Screening crystals of space group I4/mcm for a prescribed basal-plane thermal expansion coefficient at 300 K

Among 9 crystals of space group I4/mcm, we look for one with a basal-plane thermal expansion coefficient at 300 K of 43 ×10⁻⁶/K within 1 ×10⁻⁶/K. The basal-plane thermal expansion coefficient at 300 K is calculated for one candidate at a time with PET-OMAD-S in UPET. We list the shear modulus of the candidates in the table below. The values are taken from earlier calculations.

```json
[
  {"candidate": "CsInSe2", "shear modulus (GPa)": 11.2},
  {"candidate": "Hf2Si", "shear modulus (GPa)": 77.4},
  {"candidate": "Al2Cu", "shear modulus (GPa)": 35.3},
  {"candidate": "KInSe2", "shear modulus (GPa)": 12.5},
  {"candidate": "BaZrO3", "shear modulus (GPa)": 73.8},
  {"candidate": "KInTe2", "shear modulus (GPa)": 10.7},
  {"candidate": "Hf2Ge", "shear modulus (GPa)": 72.5},
  {"candidate": "KHF2", "shear modulus (GPa)": 13.8},
  {"candidate": "InTlTe2", "shear modulus (GPa)": 12.9}
]
```

The choice of candidates is guided by earlier results for crystals of space group I4/mcm. In these, the basal-plane thermal expansion coefficient at 300 K is mostly smaller when the shear modulus is higher. The search starts with KInSe2, which gives 52 ×10⁻⁶/K. The result is above the target. A higher shear modulus is chosen next: Al2Cu, with 35.3 GPa, which gives 17 ×10⁻⁶/K. Drawing a straight line through the last two results gives a shear modulus near 18.4 GPa. KHF2, with a shear modulus of 13.8 GPa, is the nearest candidate left and yields 44 ×10⁻⁶/K. The crystal therefore meets the target. No further candidates were examined.